A search was undertaken among 16 crystals that contain titanium for an effective hole mass of 0.68 mₑ, within 0.10 mₑ. Candidates are treated individually, with LAK in VASP 6.6.1. The geometries were not relaxed in the present calculations. They had been relaxed earlier with r2SCAN.

The candidates and their band gaps, as known from earlier calculations, are summarised below.

```
candidate           structure  band gap (eV)
ZrTiSn2O6                P4mm            2.0
BaSrZrTiO6               Pmmm            2.9
SrTiO3       cubic perovskite            2.4
Ti2GaPt2Sb              I-42d            1.0
BaTiO3       cubic perovskite            2.3
ZrHfTi2O8                C2/m            2.6
HfTiO4                   C2/m            3.8
Ti2Pb3O7               I4/mmm            2.1
ZrTiO4                   R-3m            2.3
ZrTi3O8                  Immm            2.5
ZrTi3Co4Sb4             P-43m            1.2
Sr2HfTiO6                Pmm2            2.8
Sr3HfTi2O9             P4/mmm            2.4
SrTiAl2O6               I-42m            1.8
TiSiGe2O8                Cmmm            2.4
TiSiO4                  I-4m2            2.6
```

Within crystals that contain titanium, earlier results suggest that the effective hole mass is mostly larger where the band gap is larger. The candidates are chosen with this in mind.

The search started from TiSiGe2O8, for which the calculated effective hole mass is 1.54 mₑ. The last result is too high, so a crystal with a smaller band gap was taken next: SrTiAl2O6, with a band gap of 1.8 eV. It gave 1.08 mₑ. From a linear estimate through the last two points, a band gap of about 1.3 eV is expected to meet the target. ZrTi3Co4Sb4, with 1.2 eV, lies closest, and it gave 1.21 mₑ. The result for ZrTi3Co4Sb4 did not follow the rule of thumb and moved away from the target. The band gap is therefore not the sole determinant, and the search continues. Because the result is too high, a candidate with a smaller band gap followed, namely Ti2GaPt2Sb with 1.0 eV. The calculated value is 0.77 mₑ. This crystal meets the requirement, and the search is accordingly closed.